We search 10 sheets that contain sulfur for one with an electron affinity of 3.624 eV, within 0.070 eV, computing candidates one by one with r2SCAN in VASP 6.6.1. The structures had been relaxed beforehand with PBE+D3(BJ). Earlier calculations give the band gap of each candidate, listed below.

| candidate | form | band gap (eV) |
|---|---|---|
| InS | turned 180°, S over a hollow | 1.81 |
| BiSbS3 | single layer | 1.04 |
| Zr2Hf2Se3S5 | 2 layers | 0.86 |
| PtS2 | 5 layers | 0.44 |
| MoSeS | single layer | 1.78 |
| Hf2TiSnS8 | single layer | 0.95 |
| TiSn2S6 | single layer | 0.87 |
| WS2 | turned 180°, S over S | 1.78 |
| W5Se4S6 | single layer | 1.94 |
| Sb2S3 | 3 layers | 0.52 |

Earlier results for sheets that contain sulfur show that those with a larger band gap mostly have a smaller electron affinity. This guides the choice of candidates.

We start with MoSeS, which gives 3.965 eV. With the result too high, we turn to W5Se4S6, which has a larger band gap (1.94 eV). Result: 3.645 eV. This crystal is the one sought, so the search ends after two runs.